On the choice of biaxial strain in the (100) plane that gives Hg2SeS (P-4m2) a desired maximum zone-centre phonon frequency without LO shift

Calculations with LDA in GPAW are used to determine the biaxial strain in the (100) plane at which Hg2SeS (P-4m2) attains a maximum zone-centre phonon frequency without LO shift of 259.29 cm⁻¹, to within 1.00 cm⁻¹. The search is confined to the settings -3.6, -2.4, -1.2 and 0 %, since these are the only ones at which a run can be made.

At 0 %, the starting point, the result is 238.10 cm⁻¹. Since the first run used a boundary setting and fell short of the target, there was no choice about the direction in which to proceed. The following run, with -1.2 %, gave 242.93 cm⁻¹. This is closer, though not yet close enough, so we continue in the same direction to -2.4 %, where the result is 251.37 cm⁻¹. On a linear estimate based on the last two runs the target lies at roughly -3.5 %. Of the settings available, -3.6 % comes closest, and there the result is 259.80 cm⁻¹. With this value inside the tolerance, the search comes to an end.